Among 14 crystals that contain aluminium, one with a maximum zone-centre phonon frequency without LO shift of 960 cm⁻¹, within 10 cm⁻¹, was sought. Each candidate was calculated in turn with PET-OMAD-S+D3(BJ) in UPET.

The mean atomic mass of every candidate was already known and is listed below.

| candidate | structure | mean atomic mass (u) |
|---|---|---|
| AlGaInP3 | Cm | 50.74 |
| YScAlN3 | Imm2 | 33.81 |
| YAl4N5 | I4/m | 26.69 |
| Al2PN | P3m1 | 24.74 |
| Al5InP6 | Cm | 36.30 |
| Al5GaSb2P4 | Cm | 47.67 |
| AlB5P6 | P-6m2 | 22.24 |
| Al5As2P3 | I-4m2 | 37.77 |
| Ga3AlAs4 | R3m | 66.98 |
| Al2BSbAs2 | I-4m2 | 56.06 |
| ScAl2InN4 | P-42m | 33.72 |
| Sc2AlInN4 | Cm | 35.97 |
| AlGaInN3 | P2_1 | 42.26 |
| Al5SbAs2P2 | I-4m2 | 46.85 |

Candidates were chosen using a trend seen in earlier results for crystals that contain aluminium, where a higher mean atomic mass mostly came with a lower maximum zone-centre phonon frequency without LO shift.

First, YAl4N5 was calculated, giving 765 cm⁻¹. This was too low, so a crystal with a lower mean atomic mass came next: AlB5P6, with a mean atomic mass of 22.24 u. It gave 961 cm⁻¹. With this, the crystal matching 960 cm⁻¹ had been found, after two runs.